The question is which pressure brings the basal-plane product of resistivity and mean free path of Sc (hcp) to 13.32 ×10⁻¹⁶ Ω m², within 0.04 ×10⁻¹⁶ Ω m². Calculations with PBEsol in the unnamed plane-wave code answer it. The set of possible settings is limited to 0, 1.5, 3 and 4.5 GPa.

Starting at 0 GPa yields 13.60 ×10⁻¹⁶ Ω m². The first setting lay at the edge of the range. The resulting value was too high. The search could only continue in one direction. It continued with 3 GPa. The value there is 12.98 ×10⁻¹⁶ Ω m². A straight line through the last two runs reaches the target near 1.4 GPa. The nearest available setting is 1.5 GPa. It gives 13.30 ×10⁻¹⁶ Ω m². The result lies within the tolerance. No further runs are needed.